A target density of 3.844 g/cm³, with a tolerance of 0.004 g/cm³, is set for AlGa2InP4 (Pm). The required biaxial strain in the (010) plane is located by calculations with PBEsol in SIESTA 5.4.2. Only the settings 0, +0.5, +1 and +1.5 % are available for runs.

The first run, at 0 %, gives 3.871 g/cm³. Because stretching a crystal usually lowers its density, and the value so far is too high, the search was moved to +0.5 %. A value of 3.844 g/cm³ was found. This lies within the tolerance of the target, and the search is stopped here.